## Search for a prescribed surface energy among films with (11-20) faces

LDA calculations in CP2K, one candidate at a time, are used to find which of 15 films with (11-20) faces reaches a surface energy of 0.88 J/m² within 0.09 J/m². Each candidate's mean nearest-neighbour distance, taken from earlier calculations, is listed in the table.

| candidate | crystal structure | film | mean nearest-neighbour distance (Å) |
|---|---|---|---|
| AlInAs2(11-20) | P3m1 | 6.2 Å | 2.4712 |
| KScO2(11-20) | R-3m | 4.8 Å | 2.1751 |
| Al2GaNi2(11-20) | P3m1 | 4.0 Å | 2.3780 |
| Y2O3(11-20) | P-3m1 | 3.6 Å | 2.0882 |
| ZnHgSe2(11-20) | R3m | 10.4 Å | 2.4494 |
| Al2In(11-20) | CdI2 type | 6.0 Å | 2.8059 |
| SiGe2Pb(11-20) | P3m1 | 8.3 Å | 2.4304 |
| Al3CoCu(11-20) | P3m1 | 6.1 Å | 2.3771 |
| GeSnTeS(11-20) | R3m | 8.3 Å | 2.5560 |
| AlGaSbAs(11-20) | P3m1 | 4.1 Å | 2.4325 |
| NiCu(11-20) | R-3m | 8.7 Å | 2.3807 |
| Si3Ge2C(11-20) | P3m1 | 5.4 Å | 2.1258 |
| MoC(11-20) | WC type | 5.8 Å | 2.0718 |
| Cd2TeSe(11-20) | R3m | 6.7 Å | 2.6256 |
| Zn2SeS(11-20) | R3m | 7.8 Å | 2.2852 |

Guided by earlier results, in which films with (11-20) faces with a larger mean nearest-neighbour distance mostly show a lower surface energy, the search proceeds accordingly.

For Y2O3(11-20), the first candidate, the surface energy is 1.54 J/m².

Since the value lies above the target, we turn to KScO2(11-20), whose mean nearest-neighbour distance is larger at 2.1751 Å. It gives 1.49 J/m².

To lower the result, the next candidate has a larger mean nearest-neighbour distance: Al3CoCu(11-20) at 2.3771 Å, yielding 1.87 J/m².

Against the rule of thumb, the value for Al3CoCu(11-20) moved away from the target. The mean nearest-neighbour distance is therefore only a partial guide, and the search proceeds. To lower the result, the next candidate has a larger mean nearest-neighbour distance: GeSnTeS(11-20) at 2.5560 Å, yielding 0.37 J/m².

From a straight line through the last two points, the target lies at a mean nearest-neighbour distance near 2.4952 Å. We calculate AlInAs2(11-20) (2.4712 Å) and obtain 0.71 J/m².

Joining the last two results by a straight line gives a mean nearest-neighbour distance of about 2.4288 Å for the target. SiGe2Pb(11-20), with 2.4304 Å, is nearest and gives 0.86 J/m².

The search stops here: this is the crystal sought.